# GeTe (R3m): matching a target minimum direct gap by adjusting the biaxial strain in the (11-20) plane

This search asks which biaxial strain in the (11-20) plane gives GeTe (R3m) a minimum direct gap of 0.83 eV, within 0.01 eV. The calculations are done with HSE06@PBE in GPAW. Before these calculations, all structures had been relaxed with PBEsol. Runs can be done at -0.8, 0, +0.8 and +1.6 %, but not at any setting in between or beyond.

A first calculation at 0 % yields 0.77 eV. That is too low, and one run does not show which way to go, so a second run is made at +1.6 %. It gives 0.89 eV. A linear estimate from the last two runs points to about +0.80 %. We use +0.8 %, the nearest setting we can run, and obtain 0.83 eV. That is close enough to the target of 0.83 eV, so the search ends after three runs.

All runs from this study are collected in the following table, from first to last.

```
strain (%)  minimum direct gap (eV)
0                              0.77
1.6                            0.89
0.8                            0.83
```